A crystal with an effective electron mass of 0.281 mₑ, within 0.020 mₑ, was sought among 15 crystals that contain lead. The effective electron mass was calculated for one candidate after another with rev-vdW-DF2 in Quantum ESPRESSO.

The band gap of each candidate is known from earlier calculations and is listed below.

| candidate | band gap (eV) |
|---|---|
| SrPbAsI (R3m) | 1.40 |
| CaPbF4 (P4/nmm) | 4.17 |
| SnPbI4 (P2/m) | 1.89 |
| VPb3PO8 (R3m) | 3.10 |
| CdPbSeS (P6_3mc) | 1.01 |
| MgPb3O4 (I4mm) | 2.15 |
| ZnPb3O4 (Cm) | 0.79 |
| SnPbBr4 (R-3m) | 2.10 |
| SnPbCl4 (R-3m) | 2.27 |
| BePbF4 (Pnma) | 5.20 |
| Pb3P2O8 (R-3m) | 3.29 |
| Pb8Te3Se4S (Pm) | 0.32 |
| PbBr2 (R-3m) | 2.45 |
| TaPb3PO8 (R3m) | 2.81 |
| CaPbCl4 (P4/nmm) | 3.05 |

In the search, use was made of earlier results for crystals that contain lead, which show that a larger effective electron mass is mostly found together with a larger band gap. First, Pb8Te3Se4S was calculated, with a result of 0.132 mₑ. Too low a result was obtained, and the next candidate, CdPbSeS, was picked for its larger band gap of 1.01 eV. Its result is 0.292 mₑ. The target of 0.281 mₑ is met within the tolerance, so this crystal is the one that was sought.